The task here is to find the strain along [001] under uniaxial stress that brings the transverse strain of Ba2SrTi3O9 (P4/mmm) to -0.27 %, with a tolerance of 0.03 %. The answer comes from calculations with MACE-MPA-0 using MACE 0.3.16. Calculations are available only at the following settings: -1, -0.5, +0.5 and +1 %.

The first run, at +0.5 %, gives -0.14 %. The value so far is too high. Since a crystal that is stretched in one direction usually shrinks across it, the next setting should lie on the side this indicates, so we try +1 %. It gives -0.27 %. With this, the target of -0.27 % is met within the tolerance, and the search is complete.